**Finding the biaxial strain in the (001) plane at which AlCo (CsCl type) reaches a target density**

The density of AlCo (CsCl type) should come to 6.28 g/cm³, within 0.01 g/cm³. Calculations in the unnamed plane-wave code with PBEsol show at which biaxial strain in the (001) plane this happens. Runs are possible only at -1.6, -0.8, 0, +0.8 and +1.6 %.

The first run, at 0 %, gives 6.34 g/cm³. The value so far is too high. Since stretching a crystal usually lowers its density, the next run uses +0.8 %. It gives 6.28 g/cm³. The value falls within the tolerance. No further run is needed.